# Search among crystals of space group P-3m1 for a wanted minimum optical phonon frequency

Among 16 crystals of space group P-3m1, one with a minimum optical phonon frequency of 31.15 cm⁻¹ to within 5.00 cm⁻¹ was sought. Candidates were calculated one at a time with PET-OMat-S in UPET 0.3.1.

Earlier calculations provide the bulk modulus of each candidate, as given in the table below.

| candidate | bulk modulus (GPa) |
|---|---|
| In3Ag5 | 56.9 |
| Cu2AuSn3 | 74.9 |
| ZrSi2N3 | 221.9 |
| Al6Co2Ni | 112.0 |
| Ta4V6GaSi | 183.0 |
| Pb6SeS5 | 48.0 |
| AgAuSn2 | 63.4 |
| CaMg2P2 | 56.5 |
| ZrHfNbN3 | 256.9 |
| Mg2CdBi2 | 37.8 |
| HfTiN2 | 231.7 |
| InAuSn2 | 29.5 |
| CuPdSn2 | 87.1 |
| MgSn2Se2S | 55.8 |
| Zr4Sn2CN | 129.2 |
| NiMoP2 | 187.4 |

In earlier results for crystals of space group P-3m1, a higher bulk modulus usually came with a higher minimum optical phonon frequency. Candidates were selected with this in mind.

1. Calculation starts with Pb6SeS5, which gives 24.19 cm⁻¹.
2. Since the value is below the target, the next choice is In3Ag5, whose bulk modulus is higher at 56.9 GPa. The result is 12.90 cm⁻¹.
3. With In3Ag5, the result departs from the target instead of approaching it, so the bulk modulus cannot be the only factor. Since the value is below the target, the next choice is Cu2AuSn3, whose bulk modulus is higher at 74.9 GPa. The result is 33.66 cm⁻¹.

This matches 31.15 cm⁻¹ within the tolerance, and the search ends with this crystal.